Goal: the biaxial strain in the (0001) plane at which the density of WS2 (P6_3/mmc) reaches 7.76 g/cm³, within 0.01 g/cm³. Calculations with PBE+D3(BJ) in GPAW answer this. Calculations can be run at -0.5, 0, +0.5 and +1 % and at no other settings.

At 0 %, the first run gives 7.89 g/cm³.

So far the result is too high, and stretching a crystal usually lowers its density. The search therefore moves to +0.5 %, giving 7.82 g/cm³.

A straight line through the last two runs reaches the target at about +0.93 %. The nearest available setting, +1 %, gives 7.76 g/cm³.

This is close enough to the target, and the search ends after three runs.